Selection by defect formation energy among indium vacancies in crystals that contain nitrogen

Target: a defect formation energy of 5.53 eV within 0.10 eV, among 10 indium vacancies in crystals that contain nitrogen. Each candidate is calculated in turn with r2SCAN in the unnamed plane-wave code.

For each candidate, the maximum shift of a host atom from earlier calculations is as follows.

\begin{tabular}{lrrr}
\hline
candidate & crystal structure & defect & max. shift of a host atom (Å) \\
\hline
In2AsN & R3m & In vacancy (3-fold site), −2\% biaxial strain in the (0001) plane, cell of 27 atoms & 0.5 \\
Sc4In3N7 & C2/m & In vacancy (site 2 of 2), cell of 27 atoms & 0.2 \\
YInN2 & P4/mmm & In vacancy, cell of 31 atoms & 0.2 \\
AlGa3In2N6 & P3m1 & In vacancy (site 1 of 2), cell of 35 atoms & 0.2 \\
Al2GaInN4 & P-42m & In vacancy, cell of 31 atoms & 0.0 \\
Sc3InN4 & R-3m & In vacancy, cell of 31 atoms & 0.1 \\
Sc2InN3 & P-3m1 & In vacancy, cell of 47 atoms & 0.1 \\
YSc5In2N8 & R3m & In vacancy (site 2 of 2), cell of 47 atoms & 0.1 \\
In5As2P2N & R3m & In vacancy (site 2 of 5), cell of 29 atoms & 0.8 \\
Al2In2P3N & P3m1 & In vacancy (next to 3 N and 1 P), cell of 31 atoms & 0.4 \\
\hline
\end{tabular}

Earlier results for indium vacancies in crystals that contain nitrogen show that a larger maximum shift of a host atom mostly goes with a lower defect formation energy. This guides the choice among the candidates.

Starting with the In vacancy in Sc4In3N7 gives 5.21 eV. The result is too low, so the In vacancy in Sc3InN4 follows, with a smaller maximum shift of a host atom of 0.1 Å. It yields 5.51 eV. This crystal meets the target 5.53 eV within the tolerance and ends the search after two runs.